Dependence of the density of ZnO (wurtzite) on share of Zn replaced by Mg

This search determines the share of Zn replaced by Mg that brings the density of ZnO (wurtzite) to 4.95 g/cm³ (tolerance 0.10 g/cm³). Each run is a PBE calculation in VASP 6.6.1. Runs are available only at 0, 16.7, 50, 83.3 and 100 %.

At 50 %, the starting point, the result is 4.12 g/cm³. The result is below the target. To learn the direction, a run at 0 % follows, which gives 5.44 g/cm³. The last two results, joined by a straight line, point to about 19 %. We run the nearest available setting, 16.7 %, and obtain 5.00 g/cm³. This is within the tolerance, and the search ends.